For LiTaO3 (R-3c), the pressure was sought at which the lattice parameter c equalled 13.46 Å to within 0.02 Å. All runs used PET-MAD-S 1.6 in UPET 0.3.1. Runs were possible only at 0, 4, 8, 12 and 16 GPa.

The first run, at 0 GPa, gave 13.67 Å. The last result was too high. The next setting, 4 GPa, was chosen on the side indicated by the fact that pressure usually shortens the lattice parameters. It gave 13.56 Å. A straight-line estimate through the last two results gave roughly 7.6 GPa. Rounded to the nearest available setting, 8 GPa, this yielded 13.46 Å. The result met the target of 13.46 Å within the tolerance, so no further runs were made.